### Selecting from crystals that contain hydrogen by effective hole mass

Calculations with PBEsol in ABINIT 10.8.3, done for one candidate at a time, are used to find which of 10 crystals that contain hydrogen has an effective hole mass of 1.038 mₑ, within 0.020 mₑ.

Earlier calculations give the following values of minimum direct gap for the candidates.

| candidate | minimum direct gap (eV) |
|---|---|
| YScH6O6 (P-6) | 4.1 |
| SrAlGeH (P3m1) | 1.3 |
| NaCuH2Se2 (C2) | 2.1 |
| Mg3AsH3 (Pm-3m) | 2.2 |
| LuYH6O6 (P-6) | 3.8 |
| Ca3PH3 (Pm-3m) | 2.7 |
| Mg3SbH3 (Pm-3m) | 1.6 |
| AlH3 (R-3c) | 2.5 |
| InHF2 (P4/mmm) | 2.1 |
| Mg3PH3 (Pm-3m) | 2.5 |

Since earlier results for crystals that contain hydrogen show a larger effective hole mass mostly where the minimum direct gap is larger, the candidates are chosen with this in mind. For SrAlGeH, the first candidate, the result is 0.582 mₑ. Too low. Moving to a larger minimum direct gap, the next choice is AlH3 (2.5 eV), which yields 1.049 mₑ. This is the crystal that was looked for, and the search ends here.